**The density of SnPbTeS (R3m) as a function of biaxial strain in the (11-20) plane**

To pin down the biaxial strain in the (11-20) plane at which SnPbTeS (R3m) had a density of 6.62 g/cm³, within 0.02 g/cm³, a series of PBE runs was made in VASP 6.6.1. Only a fixed set of settings was available for the simulations: -1.2, 0, +1.2 and +2.4 %.

The initial run was made at -1.2 % and gave 6.82 g/cm³. With the current value too high, the search drew on a basic fact: stretching a crystal usually lowers its density. Following it, the next run was made at 0 % and gave 6.72 g/cm³. Drawing a straight line through the two latest results suggested about +1.2 %. The nearest setting, +1.2 %, gave 6.61 g/cm³. With that, the target of 6.62 g/cm³ was met, and the search stopped.